### Screening crystals of two elements for a given density

This section identifies which of 13 crystals of two elements reaches a density of 3.1 g/cm³ to within 0.1 g/cm³. Each candidate is calculated in turn with RPBE in GPAW 26.7.0.

For each candidate, the mean atomic mass is available in advance, as listed below.

```
candidate,mean atomic mass (u)
SiC (wurtzite),20.05
TiC (rock salt),29.94
TiC (WC type),29.94
NiSi2 (fluorite),38.29
CdTe (zinc blende),120.00
CaCl2 (rutile),36.99
InPd (rock salt),110.62
ScS (rock salt),38.51
SnS (Cmmm),75.38
BeTe (zinc blende),68.31
CdS (zinc blende),72.23
AlO (CsCl type),21.49
SiC (zinc blende),20.05
```

The choice of candidates follows a trend from earlier results for crystals of two elements: a higher mean atomic mass mostly comes with a higher density.

The calculation begins with AlO and yields 3.3 g/cm³. Since the result exceeds the target, the next candidate has a lower mean atomic mass. This is SiC (wurtzite) (20.05 u), which gives 3.1 g/cm³. It is the crystal that was looked for, and the search ends here.